Calculations with PBEsol in VASP are used to find at which share of Br replaced by Cl the formation energy of Rb2InAgBr6 (Fm-3m) comes to -1.394 eV/atom, within 0.008 eV/atom. Runs could be performed at 0, 16.7, 50, 83.3 and 100 % and at no other settings.

The search begins at 83.3 %, which gives -1.366 eV/atom.
With the result too high and no direction yet known, a second run is made at 100 %, giving -1.395 eV/atom.
That result is within the tolerance, and no further runs were needed.
Between the runs, interpolation gives about 99.4 % as the point where -1.394 eV/atom is reached exactly.